Aim: find the share of Si replaced by Ge at which SnSiO4 (P2) has a formation energy of -1.78 eV/atom, within 0.03 eV/atom. Calculations with PBE in ABINIT 10.8.3. The calculations can be done at 0, 33.3, 66.7 and 100 % and at no other settings.

Run 1, at 66.7 %, gives -1.61 eV/atom. Result too high, direction unknown from one point. Run at 0 % gives -1.99 eV/atom. A linear estimate gives about 37 %. Run at 33.3 %, nearest possible: -1.80 eV/atom. That meets the target: at 33.3 %, -1.80 eV/atom, after three runs.